I am looking for the share of Ga replaced by In at which the lattice parameter a of Sc2GaN3 (P-3m1) comes to 3.2249 Å (within 0.0050 Å), using PBE in VASP. For this question I am limited to the settings 0, 33.3, 66.7 and 100 %, and I cannot place runs between them.

I started at 100 %, which gives 3.2548 Å. Since the first value, taken at one end of the available settings, was too high, the remaining candidates all lie on a single side. Next comes 33.3 %, and it gives 3.1957 Å. From a straight line through the two most recent points, the target should be near 66 %. Running at 66.7 %, the closest available setting, gives 3.2273 Å. Since this is within the tolerance, no further runs were needed.